Which of the films that contain gallium has the ionisation energy we want

Here we have 13 films that contain gallium, and we want the one whose ionisation energy is 4.60 eV, give or take 0.04 eV. The ionisation energy of each candidate gets calculated with PBEsol in GPAW 26.7.0, one after the other. For the structures, we used ones already relaxed with r2SCAN, a separate method from the one used here. So we start from what earlier calculations give for the band gap of each candidate:

| candidate | crystal structure | film | band gap (eV) |
|---|---|---|---|
| Al2GaSb2As(010) | Imm2 | 19.1 Å | 0.512 |
| Ga2O3(0001) | R-3c | 6.7 Å | 3.033 |
| Al2GaSb3(010) | Imm2 | 13.1 Å | 0.611 |
| Ga4Sb3As(010) | Cm | 8.5 Å | 0.743 |
| AlGaInP3(010) | Cm | 7.9 Å | 1.385 |
| GaIn3P4(010) | Cm | 8.1 Å | 1.625 |
| AlGa3As3P(010) | Cm | 4.0 Å | 1.797 |
| Ga3InSb2As2(11-20) | P3m1 | 8.6 Å | 1.090 |
| Al3Ga2P5(010) | Cm | 5.8 Å | 0.418 |
| GaAs(110) | zinc blende | 18.4 Å | 0.867 |
| GaInAs2(11-20) | P3m1 | 8.3 Å | 1.281 |
| GaIn2SbAs2(100) | Imm2 | 8.6 Å | 1.007 |
| Al2Ga2AsP3(010) | Cm | 3.9 Å | 2.036 |

Going by earlier results for films that contain gallium, those whose band gap is larger mostly have an ionisation energy that is higher. That steers the next pick.

First up is GaIn2SbAs2(100), at 4.80 eV.

The value is too high. A crystal with a smaller band gap is taken next, Ga4Sb3As(010) (0.743 eV), and gives 4.57 eV.

So this is the crystal we were looking for.